## Adjustment of biaxial strain in the (001) plane toward a set in-plane stress for HfTiNb2N4 (P2/m)

This search sought the biaxial strain in the (001) plane giving HfTiNb2N4 (P2/m) an in-plane stress of -3.5 GPa, within 0.7 GPa. All runs used r2SCAN with VASP. Runs were possible only at -1.5, -0.75, +0.75 and +1.5 %.

At +1.5 %, the first run gave 6.9 GPa. It is known that more stretching needs more tensile stress. Because the current value was too high, -0.75 % was chosen next. It gave -3.7 GPa. The result fell inside the tolerance, so no further runs were made. The search took two runs. The runs, interpolated, gave about -0.708 % as the setting for exactly -3.5 GPa.